### Adjusting strain along [0001] under uniaxial stress to set the transverse strain of GaAlAs2 (R3m)

Objective: find the strain along [0001] under uniaxial stress at which the transverse strain of GaAlAs2 (R3m) reaches −0.363 % within 0.040 %. Each run is a GFN1-xTB calculation in tblite. Runs are available only at the following settings: -1.5, -0.75, +0.75 and +1.5 %.

First run: setting −0.75 %, result 0.196 %. The current result is too high. It is known that a crystal that is stretched in one direction usually shrinks across it. Accordingly, +1.5 % is chosen next. Result: −0.336 %. This is within the tolerance, and the search ends.